Picking one of the crystals of space group P2_1/c by its band gap

We have 10 crystals of space group P2_1/c to choose from. We want one with a band gap of 0.5 eV, give or take 0.1 eV. Each candidate is calculated in turn with PBEsol in the unnamed code.

First, the volume per atom of every candidate. Earlier calculations give these values:

| candidate | volume per atom (Å³) |
|---|---|
| HfSnO4 | 12.360 |
| La2ScGaO6 | 12.393 |
| Al4RuOs | 13.868 |
| HfTiO4 | 11.373 |
| CdP4 | 20.065 |
| ZrSnO4 | 12.480 |
| SnO2 | 13.912 |
| RuPSe | 16.044 |
| ZnP4 | 17.750 |
| HgP4 | 20.833 |

To choose, we use what earlier results show for crystals of space group P2_1/c. Those with a larger volume per atom mostly have a smaller band gap.

The first candidate is ZnP4. Its band gap comes out as 0.0 eV. The result is too low. We move to a smaller volume per atom and take RuPSe (16.044 Å³). It gives 0.3 eV. A linear estimate through the last two points gives a volume per atom of about 14.907 Å³. Among the remaining crystals, SnO2 is nearest (13.912 Å³). We get 0.5 eV. This is the crystal we were looking for.